The task is to find the share of Zn replaced by Pb at which ZnTe (zinc blende) has a volume per atom of 46.722 Å³, within 0.900 Å³. The runs use SevenNet-l3i5+D3(BJ) in SevenNet. The setting must be one of 0, 25, 50, 75 and 100 %, as no other runs are possible.

A first calculation at 75 % yields 41.836 Å³. The result lies below the target. To find the direction, a second run is made at 50 %: 36.310 Å³. From the last two runs, a linear estimate gives about 97 %. Of the settings available, 100 % is nearest: 47.146 Å³. Since this lies within the tolerance of the target value, no further runs are needed.